## A target band gap: choosing among crystals that contain boron

We look for a band gap of 5.83 eV, within 0.20 eV, among 14 crystals that contain boron, calculating one candidate at a time with r2SCAN in Quantum ESPRESSO. The structures used here come from an earlier relaxation with rev-vdW-DF2, a different method. Here are the candidates with their known mean atomic mass:

| candidate | structure | mean atomic mass (u) |
|---|---|---|
| BN | wurtzite | 12.41 |
| AlBN2 | P3m1 | 16.45 |
| BN | WC type | 12.41 |
| BP | Fmm2 | 20.89 |
| ScBN2 | P-6m2 | 20.95 |
| BN | R3m | 12.41 |
| BN | Fmm2 | 12.41 |
| BN | zinc blende | 12.41 |
| NiBPN | P-6m2 | 28.62 |
| BN | P-6m2 | 12.41 |
| BN | rock salt | 12.41 |
| B2PN | P-6m2 | 16.65 |
| AlBN2 | Pmma | 16.45 |
| BN | P6_3/mmc | 12.41 |

For crystals that contain boron, earlier results suggest that the band gap is mostly smaller when the mean atomic mass is higher. We let this guide the search.

1. Starting with NiBPN, we get a band gap of 0.00 eV.
2. That is too low, so the next crystal should have a lower mean atomic mass: AlBN2 (P3m1), with 16.45 u. It gives 2.51 eV.
3. This lies below the target. A crystal with a lower mean atomic mass comes next, namely BN (wurtzite) (12.41 u), and the result is 5.78 eV.

So this is the crystal we wanted, found after three runs.